Which of 10 crystals that contain fluorine has a degree of spin polarisation near the Fermi level of 50.1 %, within 3.0 %? To find out, the degree of spin polarisation near the Fermi level is calculated with PBEsol in SIESTA, one candidate at a time.

For every candidate, the mean atomic mass is known in advance and given in the following table.

```
candidate          mean atomic mass (u)
MnFeF6 (R-3)                       28.1
Fe2NF (R-3m)                       36.2
Ni2NF (R3m)                        37.6
Rb2LiMnF6 (Fm-3m)                  34.7
MnInF4 (P-43m)                     41.0
K2LiMnF6 (Fm-3m)                   25.4
Na2LiMnF6 (Fm-3m)                  22.2
BaCoPF (P4/nmm)                    61.6
ZnCuF4 (Cmmm)                      34.2
Fe2NF (R3m)                        36.2
```

Past results for crystals that contain fluorine suggest that a higher mean atomic mass mostly comes with a lower degree of spin polarisation near the Fermi level. The search leans on that tendency when picking candidates.

1. To start with, K2LiMnF6 is calculated and gives 100.0 %.
2. The value lies above the target. A higher mean atomic mass is needed, and MnInF4, with 41.0 u, gives 47.0 %.
3. Drawing a straight line through the two latest results suggests a mean atomic mass of roughly 40.1 u. The nearest remaining candidate is Ni2NF, at 37.6 u, which yields 35.0 %.
4. Contrary to the rule of thumb, Ni2NF lands further from the target, a reminder that the mean atomic mass does not tell the whole story. The search continues from here. Being too low, the result points towards a lower mean atomic mass, so ZnCuF4 is tried next. Its mean atomic mass is 34.2 u, and it yields 100.0 %.
5. That is too high, so the next candidate should have a higher mean atomic mass: Fe2NF (R-3m), with 36.2 u. It gives 49.0 %.

With that, the target of 50.1 % is met within the tolerance, and the search has found its crystal after five runs.